### Crystals of space group C2/m with a specified formation energy

The task is to find, among 12 crystals of space group C2/m, one with a formation energy within 0.080 eV/atom of -1.865 eV/atom. Each candidate requires a separate PBE calculation in SIESTA 5.4.2.

Values of volume per atom for the candidates, from earlier calculations:

| candidate | volume per atom (Å³) |
|---|---|
| CsYAg8 | 26.972 |
| Ni2Cu3 | 11.410 |
| Ga2O3 | 11.089 |
| VMn3O8 | 9.579 |
| CoNiSi4 | 13.137 |
| HfTi2WC4 | 10.849 |
| Tl2BiSbTe4 | 36.110 |
| Sc5In2N7 | 12.023 |
| LaPb2PS6 | 24.237 |
| TiO | 10.896 |
| NiCu6 | 11.693 |
| NiCuAg2Au4Sn4 | 19.897 |

Earlier results for crystals of space group C2/m show that those with a larger volume per atom mostly have a higher formation energy. This guides the choice of the next candidate. The first run, on TiO, yields -2.574 eV/atom. Since the value lies below the target, NiCuAg2Au4Sn4 is chosen for its larger volume per atom of 19.897 Å³. It yields -0.026 eV/atom. A straight line through the last two results puts the target at a volume per atom of about 13.401 Å³. Of the crystals left, CoNiSi4 comes nearest, with 13.137 Å³, and gives -0.406 eV/atom. The result exceeds the target. The next candidate has a smaller volume per atom: Ga2O3 (11.089 Å³), giving -1.815 eV/atom. This crystal is the one sought, and the search ends after four runs.